### Selecting among crystals of three elements by effective electron mass

Which of the 8 crystals of three elements has an effective electron mass of 0.101 mₑ? A result within 0.010 mₑ is accepted, and the effective electron mass is obtained for each candidate separately from LDA calculations in SIESTA.

For each candidate, the minimum direct gap has been calculated previously. These values are collected in the table.

```
candidate     structure  minimum direct gap (eV)
CdSiAs2           I-42d                    0.690
SrBrF            P4/nmm                    5.236
VCoSi      half-Heusler                    0.973
Mg2PI              P3m1                    1.187
Zn5Te4Se           Imm2                    1.110
ScInN2             P3m1                    1.675
Zn5Te4Se            R3m                    0.816
ZnHgS2           P6_3mc                    0.478
```

The selection is guided by earlier results for crystals of three elements, in which a larger minimum direct gap mostly accompanies a larger effective electron mass.

VCoSi is calculated first. The result is 0.315 mₑ. Since the result exceeds the target, the next candidate should have a smaller minimum direct gap. ZnHgS2 is chosen (0.478 eV), and 0.073 mₑ is obtained. A straight line through the last two results puts the target at a minimum direct gap of about 0.535 eV. Of the remaining candidates, CdSiAs2 comes nearest (0.690 eV), and it gives 0.054 mₑ. The outcome for CdSiAs2 moves away from the target, so the minimum direct gap is seen to be an imperfect guide. The search is continued with the remaining candidates. Since the result falls short of the target, the next candidate should have a larger minimum direct gap. Zn5Te4Se (R3m) is chosen (0.816 eV), and 0.102 mₑ is obtained. This crystal meets the target within the tolerance, and no further candidates are examined after four runs.